For Ba2AgSb (Heusler), the aim is an in-plane stress of −0.27 GPa, within 0.05 GPa, and the quantity to be varied is the biaxial strain in the (110) plane. The calculations were carried out at the MACE-MPA-0 level in MACE. Calculations are, however, available only at -1, -0.5, +0.5 and +1 %, so the answer must be drawn from these settings alone.

Starting at +1 %, one obtains 0.49 GPa. +0.5 % is the setting taken next. The reasoning is straightforward: the value is at present too high, and more stretching needs more tensile stress. At +0.5 % the calculation gives 0.25 GPa. On a linear estimate, the target should be met at approximately −0.58 %. The closest setting on offer is −0.5 %, and there the result is −0.26 GPa. The target of −0.27 GPa is thereby met to within the tolerance, and the search stops here.